### Search among crystals that contain gallium for a target transverse speed of sound

To identify which of 12 crystals that contain gallium reaches a transverse speed of sound of 2.6 km/s, within 0.1 km/s, the candidates are calculated in turn with PBEsol in VASP 6.6.1. Values of the volume per atom, obtained in earlier calculations, are given for each candidate in the following table.

```
candidate,volume per atom (Å³)
Ga2In3As3P2 (R3m),24.9
Ga2TeS (R-3m),20.8
SrGa3Pt (I4mm),20.1
Ga3InSbAs2P (Pmm2),24.7
Ti2GaC (R-3m),13.3
Al4GaAs3N2 (I-4m2),17.2
GaBPN (Pmn2_1),11.6
Ga2O3 (R-3c),9.7
AlGa2InSb4 (Amm2),30.2
GaAl3As4 (Pm),22.9
Ga3In2As2P3 (R3m),23.2
Sc6GaTe2 (P-62m),21.7
```

It is known from earlier results for crystals that contain gallium that the transverse speed of sound is mostly lower when the volume per atom is larger. The search is directed accordingly.

The first candidate is AlGa2InSb4, for which a transverse speed of sound of 2.2 km/s is obtained.

Too low a value is obtained, so the search moves to a smaller volume per atom. For Ga2In3As3P2, with 24.9 Å³, the result is 2.6 km/s.

This crystal matches the target of 2.6 km/s, and the search is stopped.